## The Fermi velocity of HgPSe2 (R-3m) as a function of pressure

For HgPSe2 (R-3m), we seek the pressure at which the Fermi velocity comes to 6.92 ×10⁵ m/s within 0.01 ×10⁵ m/s, using PBE calculations in VASP 6.6.1. Calculations are available only at 0, 0.5, 1 and 1.5 GPa, so the answer must be chosen from these settings.

A first calculation at 0 GPa yields 6.70 ×10⁵ m/s. The value from the first run, made at a limiting setting, falls below the target. The search therefore continues on the only side left, where 1 GPa gives 6.86 ×10⁵ m/s. A linear estimate from the last two results puts the target at about 1.37 GPa, so the run is made at 1.5 GPa, the closest setting available, and gives 6.92 ×10⁵ m/s. This agrees with the target of 6.92 ×10⁵ m/s within the tolerance, so the search ends after three runs.

The table that follows gives each run in turn, from first to last.

```
pressure (GPa)  mean Fermi velocity (×10⁵ m/s)
0                                         6.70
1                                         6.86
1.5                                       6.92
```